Finding the strain along [0001] under uniaxial stress that gives AlGaSbAs (P3m1) its target volume per atom

The question for AlGaSbAs (P3m1) is at which strain along [0001] under uniaxial stress its volume per atom reaches 26.68 Å³, within 0.03 Å³. We answer it with PBE calculations in GPAW. The choice is restricted to the settings we can actually run, which are -1.6, -0.8, 0, +0.8 and +1.6 %.

First up is +0.8 %, giving 26.82 Å³.

So far the result is too high. We know that stretching a crystal usually gives it more volume, so that points to -0.8 % as the next setting. It gives 26.55 Å³.

From the last two runs, a linear estimate lands at about -0.03 %. The closest setting we can use is 0 %. Result: 26.68 Å³.

Good enough: it is inside the tolerance band around 26.68 Å³, so no further runs are needed.